### Determination of the pressure that gave MoB (I4_1/amd) the wanted volume per atom

At which pressure does the volume per atom of MoB (I4_1/amd) come to 10.17 Å³, within 0.01 Å³? r2SCAN+SOC calculations in the unnamed plane-wave code were used to find out. The calculations could be set up at 0, 2, 4 and 6 GPa and at no other settings.

Run one was done at 0 GPa and gave 10.29 Å³.
The last result was too high. The next setting, 2 GPa, was chosen on the side indicated by the fact that pressure lowers the volume per atom. It gave 10.23 Å³.
A linear estimate from the last two results put the target at about 4.0 GPa. The run was made at 4 GPa, the closest setting, and gave 10.17 Å³.
This was within the tolerance, and the search ended after three runs.